PW91 calculations in SIESTA 5.4.2 are run one candidate at a time to find which of 8 crystals that contain arsenic has a band gap of 1.767 eV, within 0.070 eV. The crystal structures had been relaxed with PBE before these calculations.

For every candidate, the mean atomic mass is known in advance:

| candidate | structure | mean atomic mass (u) |
|---|---|---|
| CsCrAs2Te7 | C2 | 112 |
| BaCaLuAsO6 | F-43m | 52 |
| AlInAsP | Pm | 62 |
| Al3Ga2Sb3As2 | Cm | 74 |
| TiAs | P6_3/mmc | 61 |
| CdSnBiAs | R3m | 129 |
| Zn2As2O7 | C2/m | 36 |
| AlInSbAs | R3m | 85 |

In earlier results for crystals that contain arsenic, crystals with a higher mean atomic mass mostly show a smaller band gap, and the candidates are chosen accordingly.

For the first candidate, AlInAsP, the result is 0.972 eV. Zn2As2O7 follows, as its mean atomic mass of 36 u is lower and the last result was too low. The result is 1.795 eV. The search is complete, since this crystal's result is within the tolerance.